Crystals that contain zirconium with a desired minimum direct gap

Using GPAW 26.7.0 with GLLB-SC, we screen 11 crystals that contain zirconium one by one for a minimum direct gap of 2.05 eV within 0.05 eV. The calculations use structures previously relaxed with PBE+D3(BJ). Each candidate's mean atomic mass is available beforehand:

| candidate | mean atomic mass (u) |
|---|---|
| ZrSn2S6 (P-3m1) | 58 |
| ZrHf3Se3S5 (Pm) | 85 |
| ZrHfSeS3 (P3m1) | 74 |
| ZrHfGe2O8 (Pmm2) | 45 |
| ZrHf2S6 (R-3) | 71 |
| ZrHf3S8 (P-3m1) | 74 |
| ZrHfS6 (Pm) | 58 |
| ZrTiSn2S8 (P2) | 53 |
| Zr3HfSe7S (P3m1) | 86 |
| ZrHf3S8 (P2/m) | 74 |
| ZrTiN2Cl2 (Pmm2) | 40 |

Earlier results show that crystals that contain zirconium with a higher mean atomic mass mostly have a smaller minimum direct gap. The selection follows this trend.

The calculation begins with ZrHfS6 and yields 2.12 eV.

The result exceeds the target. Next is ZrHfSeS3, with a higher mean atomic mass of 74 u, which yields 2.08 eV.

With this result, the crystal matching 2.05 eV is found.